**A worked example: pressure and the mean nearest-neighbour distance of HfTi2NbO8 (Cmm2)**

For HfTi2NbO8 (Cmm2), we look for the pressure that gives a mean nearest-neighbour distance of 1.9676 Å (within 0.0010 Å). Calculations with PBEsol in VASP will tell us. Runs are possible at 0, 2.5, 5 and 10 GPa, and at no other setting.

We start at 0 GPa. The result is 1.9777 Å.

Physics tells us that pressure usually brings the atoms closer together. The value is too high, so we step to 2.5 GPa. The result is 1.9729 Å.

A linear estimate from the last two runs puts the target near 5.3 GPa. We take the closest setting we have, 5 GPa. The result is 1.9680 Å.

This is close enough. At 5 GPa we get 1.9680 Å, which meets the target. We needed three runs.

Below, each run appears once, in the order in which it was made.

```
pressure (GPa),mean nearest-neighbour distance (Å)
0,1.9777
2.5,1.9729
5,1.9680
```